### Selecting from crystals of three elements by target minimum direct gap

Calculations with HSE06 in VASP are run on one candidate at a time to find which of 9 crystals of three elements has a minimum direct gap of 3.37 eV, within 0.07 eV. Structures come from an earlier relaxation with PBE.

The table gives the known mean atomic mass for every candidate.

```
candidate,structure,mean atomic mass (u)
Mg5Te2S3,I-4m2,47.29
GeCO4,F-43m,24.77
GaInN2,P-4m2,53.14
Mg2SeS,R3m,39.91
CuSbS2,C2/c,62.36
Li3AgO3,P4_2/mnm,25.24
CsLi3O2,P-3m1,30.95
HfPbO4,P-4m2,74.95
Sr2NF,R-3m,52.06
```

Among crystals of three elements, a higher mean atomic mass has mostly gone with a smaller minimum direct gap in earlier results. The choice follows this. A first calculation, for HfPbO4, gives 1.76 eV. The last result is too low, so a crystal with a lower mean atomic mass comes next: Sr2NF, at 52.06 u. It gives 2.60 eV. Drawing a straight line through the last two points gives a mean atomic mass of roughly 31.08 u. Nearest among the rest is CsLi3O2 (30.95 u), yielding 3.38 eV. That matches the target of 3.37 eV within the tolerance, so this is the crystal looked for, found after three runs.